The target was a strain normal to the plane of 1.05 % for TiO2 (P4_2/mnm), within 0.09 %, reached by varying the biaxial strain in the (001) plane. The calculations used PBE in VASP 6.6.1. Runs were possible only at -1.5, -0.75, +0.75 and +1.5 %.

At +0.75 %, the first run gave -0.44 %. It is known that a crystal that is stretched in a plane usually gets thinner across it. Because the current value was too low, -1.5 % was chosen next. It gave 1.01 %. As this lay within the tolerance, the search stopped here, having used two runs.